# Finding a crystal with a given electron affinity among films that contain phosphorus

Calculations with HSE06@PBE in GPAW are used to search 10 films that contain phosphorus. The target is an electron affinity of 4.05 eV, with a tolerance of 0.06 eV. One candidate is calculated at a time. Each structure had first been relaxed with a different method, PBEsol.

Earlier calculations give the band gap for every candidate. The following table lists them.

\begin{tabular}{lrrr}
\hline
candidate & crystal structure & film & band gap (eV) \\
\hline
AlP(11-20) & wurtzite & 11.6 Å & 2.6 \\
Al2SbP(11-20) & P3m1 & 6.1 Å & 1.1 \\
Ga3As2P(10-10) & P6\_3mc & 3.4 Å & 2.6 \\
Al2Ga2P3Cl3(100) & – & 10 Å, P at the surface & 2.1 \\
BiPO4(001) & Cmcm & 14.4 Å & 5.3 \\
AlGaPN(010) & Cm & 5.2 Å & 2.0 \\
Hg2P3Cl(001) & C2/c & 11.2 Å & 0.6 \\
Ga2AsP(110) & I-42d & 13.7 Å & 1.5 \\
Ge2PNO(010) & Cc & 6.2 Å & 2.2 \\
Sr2InPO6(110) & Fm-3m & 10.9 Å & 1.8 \\
\hline
\end{tabular}

Among films that contain phosphorus, a larger band gap mostly goes with a smaller electron affinity. We use this to guide the search.

The search starts with Al2SbP(11-20), which gives 4.34 eV. Too high. We move to a larger band gap and select Ga2AsP(110), with 1.5 eV. There the value is 4.03 eV. The result matches the target of 4.05 eV. This crystal is the one sought.